**Search over the strain along [001] under uniaxial stress for a specified volume per atom in Hg5TeSe4 (I-4m2)**

The aim here is to find the strain along [001] under uniaxial stress at which Hg5TeSe4 (I-4m2) has a volume per atom of 30.671 Å³, within 0.008 Å³, using r2SCAN calculations in VASP. Only the settings -3, -2, -1 and 0 % are available for runs in this workflow.

We start at 0 %, which gives 30.823 Å³. At this point the result is too high. It is known that stretching a crystal usually gives it more volume, so the search moves to -2 %, obtaining 30.721 Å³.

Drawing a straight line through the two most recent points suggests about -3.0 %. The closest setting that can be used is -3 %, yielding 30.666 Å³. That is within the tolerance of the target value, and no further runs are needed.